Question: at which share of P replaced by As does the lattice parameter a of AlGa2In2P5 (Cm) reach 13.3665 Å, within 0.0300 Å? Calculations with PBEsol in VASP 6.6.1 are used to answer it. Only the following settings can be checked: 0, 40, 60, 80 and 100 %.

At 60 %, the starting point, the result is 13.4746 Å. That is too high, and one run does not show which way to go. A second run at 80 % gives 13.5606 Å.

The next setting comes from a straight line through the last two runs, which hits the target at roughly 35 %. Nearest available is 40 %, with 13.3672 Å. This lies within tolerance of the target of 13.3665 Å, and the search ends after three runs.

Each run discussed so far appears in the following table, listed in the order it was made.

| share replaced (%) | a (Å) |
|---|---|
| 60 | 13.4746 |
| 80 | 13.5606 |
| 40 | 13.3672 |